To find the biaxial strain in the (0001) plane that brings the density of Zn5TeC2 (P-62m) to 6.083 g/cm³ (within 0.020 g/cm³), I ran a series of PBE calculations in GPAW 26.7.0. For this I'm restricted to runs at -3, -2, -1 and 0 %.

My first run was at 0 %, which gives 5.868 g/cm³. The current value is too low. I went to -2 % because stretching a crystal usually lowers its density, and that run returned 6.079 g/cm³. Since this is within the tolerance, I ended the search here.